PET-MAD-S 1.6+D3(BJ) calculations in UPET are used to find the biaxial strain in the (0001) plane that gives Ga8Te3Se5 (P3m1) a volume per atom of 27.1 Å³. A result within 0.1 Å³ counts as a match. The settings that can be computed are 0, +1.5, +3 and +4.5 %.

The first run, at 0 %, gives 26.5 Å³.

A value that is too low calls for a change of setting. It is known that stretching a crystal usually gives it more volume. This points to +1.5 %. With +1.5 %, the value is 27.1 Å³. That is within the allowed distance from 27.1 Å³. The search is complete.